Looking for a crystal with a chosen formation energy among crystals that contain platinum

In this part I wanted to find out which of 13 crystals that contain platinum has a formation energy of -0.4022 eV/atom, within 0.0300 eV/atom. I calculated the formation energy for one candidate at a time with SevenNet-l3i5 in SevenNet. I started from earlier calculations of the volume per atom, which I collected for all candidates in this table:

| candidate | structure | volume per atom (Å³) |
|---|---|---|
| LaCdCuPt | F-43m | 21.12 |
| AlNiPtIr | R3m | 13.96 |
| Cu5AgPt2 | Cmmm | 13.67 |
| Co2NiPt12 | I4/m | 14.87 |
| MnNi2Pt | Pmmm | 12.52 |
| Al3Pt2 | R-3m | 15.52 |
| PtIr | Cmmm | 15.41 |
| AlAgPtRu2 | I4mm | 15.06 |
| Al5NiPt4 | P3m1 | 16.89 |
| Fe5Co4Pt | P4/mmm | 11.15 |
| Pt4Si5Ge3 | P-43m | 16.78 |
| NiPtSiGe | P2_1/m | 14.56 |
| BaPt2S3 | P4_12_12 | 24.55 |

Earlier results for crystals that contain platinum show that those with a larger volume per atom mostly have a lower formation energy. I used this to guide my choice.

The search started with PtIr, whose formation energy turned out to be 0.1761 eV/atom. Since the result was above the target, I moved to a larger volume per atom and tried LaCdCuPt (21.12 Å³), which gave -0.5253 eV/atom. The value was too low. I therefore picked Pt4Si5Ge3, with a smaller volume per atom of 16.78 Å³, and got -0.4072 eV/atom. This crystal matches the target of -0.4022 eV/atom within the tolerance, which ended my search.